At which biaxial strain in the (001) plane does Ba2InSbSe5 (Cmc2_1) have a band gap of 1.16 eV? A deviation of up to 0.02 eV is accepted. The search uses HSE06@PBE calculations run in GPAW. Structures were not relaxed in this step. They had been relaxed beforehand with LDA. Calculations can be performed at -3, -1.5, 0, +1.5 and +3 % and at no other setting.

The search starts at +1.5 %. The result is 1.26 eV.

This value is too high. One run does not show which way to go. A second run is therefore made at −1.5 %. It gives 1.47 eV.

A straight line through the last two runs reaches the target at about +2.9 %. The nearest available setting is +3 %. It gives 1.16 eV.

This value is within the tolerance around the target of 1.16 eV. The search is complete after three runs.

Below, the runs are listed in the order in which they were carried out.

| strain (%) | band gap (eV) |
|---|---|
| 1.5 | 1.26 |
| −1.5 | 1.47 |
| 3 | 1.16 |